Calculations with LDA in FLEUR MaX-R8.1 are used to find the biaxial strain in the (001) plane at which the minimum direct gap of MgZnO2 (P4/mmm) equals 2.77 eV to within 0.01 eV. All calculations start from structures relaxed earlier with PBEsol. Only the settings -0.75, 0, +0.75 and +1.5 % were available for the runs.

A first run is made at 0 % and gives 2.85 eV. The value is too high. Which way to move is not yet known from one run, so -0.75 % is tried next and gives 2.91 eV. From a straight line through the last two points, about +1.00 % should reach the target. Running at the nearest setting, +0.75 %, gives 2.77 eV. Since this result is close enough to the target of 2.77 eV, the search ends.